At which biaxial strain in the (111) plane does Ni3Ge (Cu3Au type) have a minimum optical phonon frequency of 159.8 cm⁻¹? A deviation of up to 0.9 cm⁻¹ is accepted. The search uses r2SCAN calculations run in VASP 6.6.1. Runs are possible only at the following settings: -4.5, -3, -1.5 and 0 %.

The first setting is 0 %. It yields 171.8 cm⁻¹. Step one took the extreme setting. The value came out too high. This leaves settings on a single side. -1.5 % is chosen next. The result is 170.1 cm⁻¹. Moving on in the same direction, the next run is at -3 %. The result is 160.4 cm⁻¹. The target of 159.8 cm⁻¹ is met within the tolerance. The search stops here.